At which share of S replaced by Se does the lattice parameter b of Na3BS3 (C2/c) equal 6.808 Å, within 0.007 Å? Calculations with r2SCAN+D3(BJ) in GPAW settle it. Only 0, 33.3, 66.7, 83.3 and 100 % can be used. Other settings are not available for runs.

The first run is at 33.3 %. It gives 6.695 Å. The value is too low. With only one run, the right direction is unclear. The second run, at 0 %, gives 6.539 Å. The last two runs suggest, on a straight line, a setting of about 57 %. The nearest available one is 66.7 %. At 66.7 %, the value is 6.765 Å. A linear estimate from the last two runs points to about 79 %. The closest setting that can be used is 83.3 %. The result there is 6.794 Å. Right direction, too small a step. The search continues at 100 %. It gives 6.828 Å. 83.3 % and 100 % are neighbouring settings. The target of 6.808 Å lies between their results. Neither result is within the tolerance. The closest is 83.3 %, at 6.794 Å. A straight line between the two results reaches the target at about 90 %.